Among 11 crystals of space group R-3m, one with a Young's modulus of 381 GPa (tolerance 10 GPa) is sought. The Young's modulus is calculated candidate by candidate using PET-OMAD-S in UPET.

Each candidate's mean nearest-neighbour distance is already known from earlier work and is given in the table below.

```
candidate  mean nearest-neighbour distance (Å)
ScNbC2                                    2.24
Pd5Pt3                                    2.75
Cu3AgRu4                                  2.62
Cs2BrCl                                   3.49
YScAl2P4                                  2.58
ZrTaGe2                                   2.63
Hf3Nb2CN4                                 2.21
Mg4AlSb                                   2.80
IrPb                                      2.81
RbKH2                                     2.87
HfV2B6                                    1.94
```

Earlier results for crystals of space group R-3m show that those with a larger mean nearest-neighbour distance mostly have a lower Young's modulus, which guides the choice of candidate.

The first calculation, for YScAl2P4, gives a Young's modulus of 130 GPa.

The result falls short of the target, so a crystal with a smaller mean nearest-neighbour distance is needed. HfV2B6, with 1.94 Å, gives 512 GPa.

Drawing a straight line through the two latest results gives a mean nearest-neighbour distance of about 2.16 Å. Hf3Nb2CN4, with 2.21 Å, is the nearest of those remaining and gives 380 GPa.

This crystal is therefore the one that was looked for, and no further candidates need checking.